I now ask what share of Ni replaced by Pd brings the mean nearest-neighbour distance of LaNi5 (P6/mmm) to 2.700 Å, allowing a tolerance of 0.010 Å. To find out, I carried out a series of MACE-MPA-0 calculations in MACE. The available data are limited to the settings 0, 20, 60, 80 and 100 %.

The first run, at 0 %, gives 2.530 Å. I began at one end of the range of settings, and the result there was too low. All remaining candidates lie on the opposite side, so the second run uses 60 %. It gives 2.660 Å.

The straight line through the previous two results meets the target near 78 %. I chose 80 % as the closest setting and obtained 2.695 Å. That is close enough to 2.700 Å, and the search is complete.

The table below lists all the runs described above, in the order in which I made them.

```
share replaced (%)  mean nearest-neighbour distance (Å)
0                                                 2.530
60                                                2.660
80                                                2.695
```